### Search over biaxial strain in the (0001) plane for a set density of CaBe2CS (P3m1)

The question is which biaxial strain in the (0001) plane brings the density of CaBe2CS (P3m1) to 2.496 g/cm³, within 0.009 g/cm³. Calculations with PBE in VASP answer it. The available settings are 0, +1.2, +2.4 and +3.6 %. No others can be run.

Run one is at 0 %. It gives 2.619 g/cm³. So far the result is too high. Since stretching a crystal usually lowers its density, the next setting is +1.2 %. It gave 2.570 g/cm³. The last step went the right way, but not far enough. The next run goes further, to +2.4 %. It gives 2.522 g/cm³. Fitting a straight line to the last two points puts the target at about +3.0 %. The run at +3.6 %, the nearest option, gives 2.475 g/cm³. The search finds no suitable setting. +2.4 % and +3.6 % are adjacent, and 2.496 g/cm³ lies between their results. Both miss the tolerance. The best of the two is +3.6 %, at 2.475 g/cm³. A linear estimate places the target at about +3.1 %.